For LaYAl2O6 (Imm2), the aim is a change in volume per atom of -3.89 % within 0.20 %, reached by varying the pressure. The runs use r2SCAN in VASP. Runs can be carried out at 3, 6, 9 and 12 GPa, and at no other setting.

The first run, at 12 GPa, gives -5.10 %.

The value from the first run, made at the end of the available range, is too low. The search accordingly moves to the settings that remain on one side, beginning with 9 GPa, which gives -3.95 %.

With the result inside the tolerance, the search is complete after two runs.